At which pressure does the Fermi velocity of SiSn (I-4m2) reach 13.094 ×10⁵ m/s, within 0.020 ×10⁵ m/s? r2SCAN calculations in GPAW answer this. Calculations are available only at the following settings: 0, 2, 4 and 6 GPa.

The first run, at 0 GPa, gives 12.781 ×10⁵ m/s. Because the first setting lay at the limit of the range and the value came out too low, only one side is left to search. The run at 4 GPa gives 13.094 ×10⁵ m/s. The result meets the target of 13.094 ×10⁵ m/s within the tolerance, so no further run is needed. The search took two runs.